### Biaxial strain in the (001) plane as a control parameter for the minimum direct gap of Mo4Se7S (Pm)

Calculations with LDA in PySCF are used to locate the biaxial strain in the (001) plane at which Mo4Se7S (Pm) has a minimum direct gap of 1.00 eV, within 0.01 eV. Before these calculations, all structures were relaxed with rev-vdW-DF2. Calculations are available only at -1.5, -0.75, 0, +0.75 and +1.5 %.

At 0 %, the starting point, the value is 1.08 eV.

Since the result is too high and its dependence on the setting is not yet known, a second run follows at -0.75 %. It yields 1.04 eV.

A straight line through the last two runs reaches the target at about -1.50 %. The nearest available setting is -1.5 %, which gives 1.00 eV.

This meets the target 1.00 eV within the tolerance, and no further run is needed.